Pressure needed for a target density in ZrTi2Pb3O9 (Cmmm)

Target: density of ZrTi2Pb3O9 (Cmmm) at 8.57 g/cm³ ± 0.02 g/cm³. Variable: pressure. Method PBEsol, program unnamed. Runs are available only at 0, 2.5, 5 and 7.5 GPa.

First run at 0 GPa gives 8.23 g/cm³. Value so far is too low. Since pressure raises the density, the next setting is 2.5 GPa, which gives 8.35 g/cm³.

From a linear fit to the last two runs, target near 7.1 GPa. Closest setting 7.5 GPa gives 8.57 g/cm³. The result is close enough to 8.57 g/cm³. Search ends.